A wanted mean nearest-neighbour distance among crystals that contain carbon

Target: a mean nearest-neighbour distance of 1.625 Å, within 0.020 Å. Candidates: 12 crystals that contain carbon. I calculate them one by one with PET-OMat-S, in UPET 0.3.1.

I already have the mean atomic mass for each candidate. It is listed here:

```json
[
  {"candidate": "Zr4Nb2C3N3 (Pm)", "mean atomic mass (u)": 52},
  {"candidate": "Li4PC2N3 (Amm2)", "mean atomic mass (u)": 12},
  {"candidate": "Si3GeC2 (C2)", "mean atomic mass (u)": 30},
  {"candidate": "VAlC2 (R3m)", "mean atomic mass (u)": 25},
  {"candidate": "Nb2CN (P4/mmm)", "mean atomic mass (u)": 53},
  {"candidate": "Co3SnC (Pm-3m)", "mean atomic mass (u)": 62},
  {"candidate": "Zr2InC (P6_3/mmc)", "mean atomic mass (u)": 77},
  {"candidate": "ZrSiC2 (Cm)", "mean atomic mass (u)": 36},
  {"candidate": "Si6Ge7Sn2C (P3m1)", "mean atomic mass (u)": 58},
  {"candidate": "Si3Ge4SnPbC (Cm)", "mean atomic mass (u)": 71},
  {"candidate": "TaNbMoC2 (R3m)", "mean atomic mass (u)": 79},
  {"candidate": "Zr3CN (R3c)", "mean atomic mass (u)": 60}
]
```

Among crystals that contain carbon, a higher mean atomic mass has mostly gone with a larger mean nearest-neighbour distance in earlier results. This guides my choice.

VAlC2 comes first. It gives 1.909 Å. Too high. Moving to a lower mean atomic mass, the next choice is Li4PC2N3 (12 u), which yields 1.614 Å. That is the crystal sought. I needed two runs to find it.